Which of 11 crystals that contain selenium comes to a minimum direct gap of 1.030 eV, within 0.050 eV, was determined through successive HSE06 calculations in VASP 6.6.1, one candidate per run. The crystal structures used in these calculations had previously been relaxed with PBE+D3(BJ). Each candidate's mean atomic mass, which is known in advance, appears in the following table.

| candidate | mean atomic mass (u) |
|---|---|
| ZrSnSe4 (P-3m1) | 87.64 |
| WMoSeS3 (Cm) | 75.82 |
| WSe3 (P-42_1m) | 105.19 |
| W2Mo2Se5S3 (Pm) | 87.55 |
| HgPbTeSe (P6_3mc) | 153.59 |
| GaInSe2 (P3m1) | 85.62 |
| Al2SeS (P6_3mc) | 41.25 |
| ZrHf3Se2S6 (Pm) | 81.42 |
| NbBiSe2S2 (Pm) | 87.32 |
| Hf2SeS3 (P3m1) | 88.69 |
| Mo2SeS3 (P2/m) | 61.18 |

The choice was guided by earlier results for crystals that contain selenium, in which a higher mean atomic mass usually accompanied a smaller minimum direct gap.

The first candidate is Al2SeS, whose minimum direct gap comes out as 3.135 eV. As the value is above the target, WSe3 is chosen next for its higher mean atomic mass of 105.19 u, and it gives 1.014 eV. This crystal is therefore the one that was sought, and the search ended there.